**On the dependence of the volume per atom of VCrO4 (Cmmm) on strain along [001] under uniaxial stress**

This section determines the strain along [001] under uniaxial stress at which VCrO4 (Cmmm) attains a volume per atom of 9.751 Å³, within 0.006 Å³, using PBE calculations carried out in VASP 6.6.1. Calculations are available at -3, -2, -1 and 0 % and at no other settings.

At 0 %, the starting point, the result is 9.825 Å³. So far the result is too high. It is known that stretching a crystal usually gives it more volume, and this points the search toward -2 %. The value there is 9.747 Å³. Since this falls within the tolerance, the search is complete.